The question is at which strain along [11-20] under uniaxial stress the uniaxial stress of LaCrGe3 (P6_3/mmc) reaches 2.38 GPa, within 0.50 GPa. I answered it with PBE calculations in Quantum ESPRESSO. Settings other than -3, -1.5, +1.5 and +3 % cannot be run.

I started at −1.5 %, which gives −2.77 GPa. The value so far is too low. Since more stretching needs more tensile stress, the next run was +1.5 %, which gave 2.47 GPa. This meets the target of 2.38 GPa within the tolerance, and the search stops after two runs. By interpolation, the exact target of 2.38 GPa lies at about +1.45 %.